The question here: at what pressure does the density of BaSrPdO3 (Imm2) reach 6.9 g/cm³, within 0.1 g/cm³? We answer it with MACE-MPA-0 calculations in MACE 0.3.16. Only the settings 0, 3, 6 and 12 GPa can actually be computed here.

A first run at 0 GPa comes out at 6.2 g/cm³. So far the result is too low. We know that pressure raises the density. That points us to 3 GPa, and this run gives 6.4 g/cm³. The last two runs, joined by a straight line, point to roughly 10.5 GPa. We take 12 GPa, the nearest option, which gives 6.9 g/cm³. This lands close enough to 6.9 g/cm³, and we stop.